Let's find which pressure brings the lattice parameter a of CdGeAsN (P3m1) to 3.7681 Å, within 0.0030 Å. The calculations use PBE in GPAW. We can only run the calculation at a fixed set of settings, namely 0, 1, 2 and 3 GPa.

Our first setting is 3 GPa, and it gives 3.7509 Å.

The value so far is too low. We know that pressure usually shortens the lattice parameters, so the next setting should lie on the side that corrects this. That points to 2 GPa, which gives 3.7668 Å. This result is within the tolerance, which ends the search.